**Which pressure gives AlGaIn6N8 (Pm) the lattice parameter c I wanted**

I searched for the pressure at which the lattice parameter c of AlGaIn6N8 (Pm) comes to 11.20 Å, with a tolerance of 0.01 Å, running PBE in SIESTA. Keep in mind that I can only compute at 0, 3, 6, 9 and 12 GPa.

My first run was at 0 GPa, which gives 11.41 Å. The current value is too high. I went to 3 GPa because pressure usually shortens the lattice parameters, and that run returned 11.33 Å. The straight line through the last two results hits the target around 7.9 GPa. The closest setting is 9 GPa, and that gives 11.20 Å. That falls inside the tolerance, and the search took three runs in total.